### Worked solution: matching the volume per atom of ZnCdSeS (P3m1) by choice of biaxial strain in the (0001) plane

The task is to find the biaxial strain in the (0001) plane that brings the volume per atom of ZnCdSeS (P3m1) to 25.14 Å³ within 0.03 Å³. I use PBE in VASP 6.6.1 for each run. Runs are only possible at -1, -0.5, 0, +0.5 and +1 %.

My first calculation is at 0 %, and the result is 24.84 Å³. +1 % is the next setting I try, because the value is too low and stretching a crystal usually gives it more volume. It yields 25.16 Å³. Answer: +1 %. The value there, 25.16 Å³, meets the target after two runs.